## Finding the strain along [0001] under uniaxial stress that gives Si4PbC5 (R3m) a target volume per atom

This search asks at which strain along [0001] under uniaxial stress the volume per atom of Si4PbC5 (R3m) reaches 11.87 Å³, within 0.01 Å³. PBE calculations in VASP 6.6.1 answer it. The data set contains runs at -1, -0.5, 0, +0.5 and +1 % only.

Starting at 0 %, the calculation gives 11.96 Å³.

The current value is too high, and stretching a crystal usually gives it more volume. The search therefore continues with −1 %, where it finds 11.87 Å³.

The result is close enough to the target, and no further run is needed.